For Mg3ZnO4 (P4/mmm), the question was at which biaxial strain in the (001) plane its density would equal 4.394 g/cm³, to within 0.007 g/cm³. Runs with PW91 in SIESTA 5.4.2 were made to answer it. Runs were possible at -2.4, -1.6, -0.8 and 0 % and at no intermediate or further settings.

At 0 %, the first run gave 4.261 g/cm³. The value so far was too low. Since stretching a crystal usually lowers its density, the next run used -0.8 %, which gave 4.304 g/cm³.

A straight line through the last two runs reached the target at about -2.47 %. The nearest available setting was -2.4 %, which gave 4.393 g/cm³. The search was therefore finished, having reached 4.394 g/cm³ within the tolerance.